Which of 9 crystals of space group R3m has a maximum zone-centre phonon frequency without LO shift of 299.32 cm⁻¹, within 20.00 cm⁻¹? To find out, we calculate the maximum zone-centre phonon frequency without LO shift with PET-OMat-S in UPET, one candidate at a time. To guide the search, the mean atomic mass of each candidate is listed below:

```
candidate    mean atomic mass (u)
Ge5Sn2C                     76.57
Co2Ni2Pt                    86.07
Be3Hg2Se3S2                 72.92
InBSbN                      65.35
Si7Ge                       33.65
Li3GaIn                     41.07
Y2MgP2Br2                   60.55
AlBiAsP                     85.46
Al4GaN5                     24.77
```

Past results for crystals of space group R3m point the way, since a higher mean atomic mass in these crystals has mostly come with a lower maximum zone-centre phonon frequency without LO shift.

1. Our first calculation, for Ge5Sn2C, gives 561.93 cm⁻¹.
2. The result is above the target, so we turn to a crystal with a higher mean atomic mass, namely Co2Ni2Pt (86.07 u), which gives 275.19 cm⁻¹.
3. A linear estimate from the last two results points to a mean atomic mass near 85.27 u. Of those still untested, AlBiAsP is closest at 85.46 u, and it comes out at 406.20 cm⁻¹.

After three runs, the search comes up empty. Going by the results so far and the rule that guided the search, the crystal we want should have a mean atomic mass between 85.46 u and 86.07 u, yet none of the remaining candidates falls in that window. The closest result was that of Co2Ni2Pt, at 275.19 cm⁻¹.